For ZnCd3O4 (P-43m), the volume per atom depends on the biaxial strain in the (111) plane. This search finds the biaxial strain in the (111) plane that gives a volume per atom of 15.865 Å³, within 0.020 Å³. The calculations are done with PBE in VASP 6.6.1. Runs are possible only at the following settings: -1, -0.5, 0, +0.5 and +1 %.

Run one uses 0 %. It yields 15.779 Å³.
The current value is too low. It is known that stretching a crystal usually gives it more volume. The search therefore moves to +0.5 %, which gives 15.855 Å³.
The target of 15.865 Å³ is reached within the tolerance. The search stops after two runs.